Screening crystals of space group P3m1 that contain nitrogen by formation energy

The search covers 13 crystals of space group P3m1 that contain nitrogen. The goal is a formation energy of -1.30 eV/atom within 0.06 eV/atom, calculated for each candidate in turn with PBEsol in VASP. The table below lists the volume per atom of each candidate, taken from earlier calculations.

| candidate | volume per atom (Å³) |
|---|---|
| Y3Sc2AlN6 | 12.253 |
| ZrTaCN | 11.729 |
| InBPN | 13.709 |
| TaRuN2 | 12.232 |
| Ta4WCN4 | 10.652 |
| HfTiNbN3 | 10.402 |
| Ti2Nb3WN6 | 10.010 |
| Hf2TaNbN4 | 10.860 |
| GaIn3N4 | 14.465 |
| ScInB4N6 | 8.480 |
| ScIn5N6 | 15.263 |
| Al3InN4 | 11.647 |
| TaMo3CN3 | 12.152 |

The choice follows a trend from earlier results for crystals of space group P3m1 that contain nitrogen. Where the volume per atom is larger, the formation energy is mostly higher as well. You start with TaRuN2, which gives -0.38 eV/atom. The result lies above the target. You move to a smaller volume per atom and pick Ti2Nb3WN6 (10.010 Å³), which yields -1.27 eV/atom. That matches the target of -1.30 eV/atom, and the search ends after two runs.